**Search over biaxial strain in the (0001) plane for a specified band gap of Na3Sb (P6_3/mmc)**

We require the biaxial strain in the (0001) plane that brings the band gap of Na3Sb (P6_3/mmc) to 1.10 eV (tolerance 0.01 eV). Runs were made with the unnamed code at the HSE06 level. Relaxed structures from PBEsol served as the starting point for these calculations. Calculations can only be run at the following settings: -1.5, -0.75, 0, +0.75 and +1.5 %.

The initial run was made at 0 % and gave 1.05 eV. Too low, and the direction is not yet known, so a second point was taken at −1.5 %, giving 1.10 eV. That lies within tolerance, and no further runs are needed.